## Finding the biaxial strain in the (001) plane that gives Fe2Co3Pt3 (P-4m2) the wanted in-plane stress

At which biaxial strain in the (001) plane does the in-plane stress of Fe2Co3Pt3 (P-4m2) reach −2.8 GPa, within 0.5 GPa? We answer this with AM05 calculations in VASP 6.6.1. The workflow accepts only -1.6, -0.8, +0.8 and +1.6 % as settings, so the answer has to come from this list.

Starting at +0.8 %, we obtain 2.3 GPa. The current value is too high. Physics tells us that more stretching needs more tensile stress. On that basis we pick −1.6 % next and get −5.2 GPa. From the last two runs, a linear estimate gives about −0.83 %. The nearest setting we can use is −0.8 %, and it gives −2.5 GPa. This lies within the tolerance, so the search stops here after three runs.